Searching among bismuth-doped crystals for a given substitution energy

The task is to find which of 10 bismuth-doped crystals has a substitution energy of 1.44 eV, within 0.30 eV. The substitution energy is calculated with PBEsol in the unnamed plane-wave code, one candidate at a time.

We begin from the distance to the site's neighbours of the candidates, available from earlier calculations and listed below.

| candidate | crystal structure | defect | mean distance to neighbours (Å) |
|---|---|---|---|
| Ti3MoCN3 | Amm2 | Bi-doped, cell of 32 atoms | 2.2879 |
| Si2GeSnC2 | I-4m2 | Bi-doped, cell of 30 atoms | 2.5278 |
| Hg2SeS | P3m1 | Bi-doped, cell of 32 atoms | 2.7849 |
| GeSe2 | I-42d | Bi-doped, cell of 48 atoms | 2.7312 |
| MgSiO3 | C2/c | Bi-doped, cell of 40 atoms | 2.0950 |
| NbC | rock salt | Bi-doped, cell of 32 atoms | 2.3290 |
| Cu2HgSnTe4 | I-42m | Bi-doped, cell of 32 atoms | 3.0278 |
| CdSnO3 | Pnma | Bi-doped, cell of 40 atoms | 2.1838 |
| Ni4SiGe | Pmn2_1 | Bi-doped, cell of 24 atoms | 2.6169 |
| Mg2ZnO3 | P-3m1 | Bi-doped, cell of 48 atoms | 2.3038 |

Earlier results for bismuth-doped crystals show that those with a larger distance to the site's neighbours mostly have a lower substitution energy. This guides the choice of the next candidate. The search starts with Bi-doped Mg2ZnO3. Its substitution energy is 7.63 eV. Since the value is too high, the next candidate is Bi-doped Cu2HgSnTe4, with a larger distance to the site's neighbours of 3.0278 Å. Its result is 0.93 eV. The value falls short, so we pick Bi-doped Hg2SeS, whose distance to the site's neighbours is smaller at 2.7849 Å. It yields 1.56 eV. Its result lies within the tolerance of the target, so this is the crystal sought, found after three runs.